Biaxial strain in the (100) plane needed to reach a target in-plane stress in TiTaO4 (Pmn2_1)

The task is to find the biaxial strain in the (100) plane at which TiTaO4 (Pmn2_1) has an in-plane stress of -3.61 GPa, to within 0.70 GPa. The calculations use PET-OMat-S in UPET 0.3.1. The data set covers the settings -2, -1, +1 and +2 % and no others.

The search starts at +1 %, and the value there is 3.43 GPa.

The value so far is too high. Since more stretching needs more tensile stress, the next setting to try is -1 %, which gives -3.43 GPa. The run at -1 % gives -3.43 GPa, which meets the target. In total the search needed two runs.